Target: a Fermi velocity of 8.27 ×10⁵ m/s for Mo (bcc), within 0.02 ×10⁵ m/s, set by pressure. Runs use PBEsol in ABINIT. The choice of setting is restricted to 0, 3, 6, 9 and 12 GPa.

The search begins at 12 GPa, giving 8.36 ×10⁵ m/s. With the first run at an extreme setting giving too high a value, the search can continue on one side only. It continues with 6 GPa, which gives 8.21 ×10⁵ m/s. The last two runs, joined by a straight line, reach the target at about 8.4 GPa. The run at 9 GPa, the nearest setting, yields 8.28 ×10⁵ m/s. With 8.28 ×10⁵ m/s at 9 GPa, the target is reached after three runs.